The task was to find the biaxial strain in the (0001) plane that brought the mean nearest-neighbour distance of Se (P3_121) to 2.443 Å, within 0.001 Å. Calculations were done with PBE+D3(BJ) in GPAW 26.7.0. The search was limited to the settings for which runs were possible, namely -2.4, -1.2, 0, +1.2 and +2.4 %.

The search began at 0 %, with a result of 2.445 Å. The value was above the target, and the direction was not yet known, so we tried +1.2 % next. This gave 2.439 Å. The search ended without a match. 0 % and +1.2 % were adjacent settings whose results bracketed 2.443 Å, yet both fell outside the tolerance. 0 % came closest with 2.445 Å. Linear interpolation put the target at roughly +0.4 %.